Finding a crystal with a set band gap among crystals of four elements

Question: which of 9 crystals of four elements reaches a band gap of 5.55 eV, within 0.10 eV? I compute candidates one by one using HSE06@PBE in GPAW. All calculations start from structures relaxed with r2SCAN. The table shows the mean atomic mass, which is known for all candidates.

```
candidate    structure  mean atomic mass (u)
Ba2YInSe5       Cmc2_1                    97
In2Ag2Te3S          C2                   108
AlInTl2Se4       I-42m                   108
Ca10ZnCdO12       C2/m                    32
Al2In2As3P          Pm                    67
MgSiP2O8          Amm2                    20
ZnCd2SeS2        I-4m2                    72
ZnCd5SeS5           P2                    72
Cs2AgAuO2         C2/m                   100
```

For crystals of four elements, earlier results show mean atomic mass and band gap mostly moving in opposite directions: a higher mean atomic mass usually means a smaller band gap. I pick candidates accordingly. The search begins with ZnCd5SeS5, with a band gap of 1.95 eV. Too low. I pick MgSiP2O8, with a lower mean atomic mass of 20 u, and get 5.60 eV. The result is close enough to 5.55 eV. I take this crystal as the answer.